We want to find the strain along [0001] under uniaxial stress that brings the mean nearest-neighbour distance of InAgAu2Sn (P3m1) to 2.8307 Å, within 0.0010 Å. The mean nearest-neighbour distance is calculated with PBE, using GPAW 26.7.0. Runs are possible at 0, +1.5, +3 and +4.5 % and at no other setting.

The first run, at 0 %, gives 2.8149 Å. The value so far is too low. Since stretching a crystal usually moves its atoms apart, the next run moves to +1.5 %, which gives 2.8239 Å.

A linear estimate from the last two runs puts the target at about +2.6 %. We run the nearest available setting, +3 %, and get 2.8312 Å. The value falls within the tolerance of the target, which completes the search in three runs.